At what share of Te replaced by S does the volume per atom of MgTe (wurtzite) come to 27.3 Å³, within 0.6 Å³? Calculations with SCAN+rVV10 in VASP answer this. The available settings are limited to 0, 25, 50, 75 and 100 %.

At 100 %, the first calculation yields 22.3 Å³. The value from the first run, made at one end of the range of settings, is too low. The remaining candidates all lie on one side of it. Taking 75 % next, we get 24.8 Å³. Drawing a straight line through the last two results, we expect the target near 50 %. We take the closest available setting, 50 %, and get 27.3 Å³. The result is close enough to the target, so we are done after three runs.